Among 12 crystals of four elements, we search for one with a longitudinal speed of sound of 6.066 km/s, within 0.200 km/s, calculating each candidate in turn with r2SCAN in VASP 6.6.1.

From earlier calculations, the volume per atom of each candidate is known. The values are as follows.

```
candidate     structure  volume per atom (Å³)
AlSiCN             P3m1                  10.4
Cd2Si2Sb3As          C2                  28.7
MgHgGe2As4          I-4                  25.0
GaBiSeO6           P312                  12.1
Mg4SiSnO8         F-43m                  10.4
Th2AsPTe2         P-4m2                  27.1
Ba2HfTiO6          P4mm                  13.7
Ba2YTaO6          Fm-3m                  15.2
K2TaNbO6          Fm-3m                  12.8
InAgTeSe     I2_12_12_1                  31.0
CsKMgSe2          P-4m2                  34.2
Al4Co2AgRu       I4/mmm                  12.8
```

The search draws on a trend in earlier results for crystals of four elements. Those with a larger volume per atom mostly show a lower longitudinal speed of sound.

First up is Ba2HfTiO6, yielding 6.401 km/s. That is too high, so we pick a crystal with a larger volume per atom: MgHgGe2As4, with 25.0 Å³. It gives 4.275 km/s. A linear estimate places the target at a volume per atom of about 15.5 Å³. The candidate nearest to that is Ba2YTaO6, at 15.2 Å³, and it gives 6.181 km/s. That matches the target of 6.066 km/s, and the search ends after three runs.